The question is which pressure gives MoSeS (R3m) a band gap of 0.443 eV, within 0.010 eV. Runs at several settings with optB88-vdW in VASP 6.6.1 answer it. All geometries had been relaxed with PBE+D3(BJ) prior to the calculations reported here. For reference, the available settings are 0, 1, 2, 3 and 4 GPa, and no others.

The first run, at 0 GPa, gives 0.660 eV. A value above the target at the outermost setting leaves settings on one side only. The next, 2 GPa, yields 0.536 eV. Continuing in the same direction, the next run is at 3 GPa, with a result of 0.486 eV. A linear estimate from the last two runs puts the target near 3.9 GPa. The closest setting that can be used is 4 GPa, and it gives 0.441 eV. This lies within the tolerance, so the search ends after four runs.

The table below lists every run described above, in the order in which they were made.

| pressure (GPa) | band gap (eV) |
|---|---|
| 0 | 0.660 |
| 2 | 0.536 |
| 3 | 0.486 |
| 4 | 0.441 |